Here we have 9 crystals with the Heusler structure, and we look for one with a lattice parameter a of 6.452 Å, within 0.030 Å. The lattice parameter a is calculated for one candidate at a time with r2SCAN in the unnamed code.

For every candidate, the mean atomic mass is known in advance:

```
candidate	mean atomic mass (u)
TiNi2B	44.0
Al2NiAg	55.1
ZrTiNi2	64.1
AlRu2Mo	81.3
LiNi2Sn	60.8
GdLuIn2	140.5
TiZnNi2	57.7
FeRu2Pb	116.3
V2CrFe	52.4
```

To choose well, we use what earlier results show for crystals with the Heusler structure, namely that a higher mean atomic mass mostly comes with a larger lattice parameter a.

1. The first candidate is V2CrFe, which gives 5.730 Å.
2. The value is below the target. We move to a higher mean atomic mass and pick FeRu2Pb, with 116.3 u, which gives 6.283 Å.
3. If we draw a straight line through the last two results, the target falls at a mean atomic mass of about 135.8 u. The closest remaining candidate is GdLuIn2 (140.5 u), which gives 7.459 Å.

Here the search comes to an end without a hit. To see why, look at the range: based on what we have computed and the rule behind the search, the mean atomic mass should sit between 116.3 u and 140.5 u. Every candidate still left lies outside it. Of the crystals we did compute, FeRu2Pb came closest, with 6.283 Å.